We sought the strain along [0001] under uniaxial stress at which the density of Sc2InN3 (P-3m1) reaches 5.87 g/cm³, within 0.01 g/cm³, using r2SCAN calculations in the unnamed plane-wave code. Runs can be carried out only at -2, -1, 0, +1 and +2 %, with no intermediate settings.

At 0 %, the initial run returns 5.79 g/cm³. With the current value too low, the choice of the next setting follows from the fact that stretching a crystal usually lowers its density. Accordingly, −1 % is calculated next and yields 5.83 g/cm³. From a straight line through the last two points, the target should lie at roughly −2.0 %. The run at −2 %, the nearest setting available, yields 5.86 g/cm³. With this result inside the tolerance, the search stops, having taken three runs in total.